Question: at which biaxial strain in its plane does the mean nearest-neighbour distance of WMo3Se7S (single layer) reach 2.503 Å, within 0.003 Å? Calculations with Stillinger-Weber in LAMMPS answer it. Runs are possible only at the following settings: -2, -1, 0, +1 and +2 %.

The first run, at −1 %, gives 2.476 Å. The result so far is too low. As stretching a crystal usually moves its atoms apart, the search moves to +1 %, which yields 2.502 Å. That is within the tolerance. The search stops here, after two runs.